### Finding a crystal with a given volume per atom among crystals of space group R-3 that contain oxygen

The aim is to find which of 8 crystals of space group R-3 that contain oxygen has a volume per atom of 15.5 Å³, within 0.2 Å³. The volume per atom is calculated with LAK in VASP 6.6.1, one candidate at a time.

The table below gives the known mean atomic mass of every candidate.

```
candidate,mean atomic mass (u)
Li8HfO6,22
KSbO3,42
MgSnB2O6,26
SrSnB2O6,32
BaSnB2O6,37
CaSnB2O6,28
TlSbO3,75
MgTiO3,24
```

Earlier results for crystals of space group R-3 that contain oxygen show that those with a higher mean atomic mass mostly have a larger volume per atom. This trend guides the choice of the next candidate.

1. The search starts with SrSnB2O6. Its calculated volume per atom is 12.1 Å³.
2. The value is below the target. The next candidate therefore has a higher mean atomic mass: KSbO3, at 42 u, gives 15.4 Å³.

This crystal meets the requirement, and the search is complete after two runs.